This section searches for the strain along [001] under uniaxial stress that brings the volume per atom of FeCo3Ni3Pd (P-4m2) to 11.68 Å³, within 0.01 Å³. All runs use EAM in LAMMPS. Our runs are limited to the settings -2.4, -1.2, 0, +1.2 and +2.4 %.

The first run, at 0 %, gives 11.65 Å³. So far the result is too low. We know that stretching a crystal usually gives it more volume. This points to +2.4 %, which yields 11.71 Å³.

From a linear estimate based on the last two runs, we expect the target near +1.2 %. We run at +1.2 %, the closest available setting, and obtain 11.68 Å³. This meets the target of 11.68 Å³ within the tolerance, and the search finishes after three runs.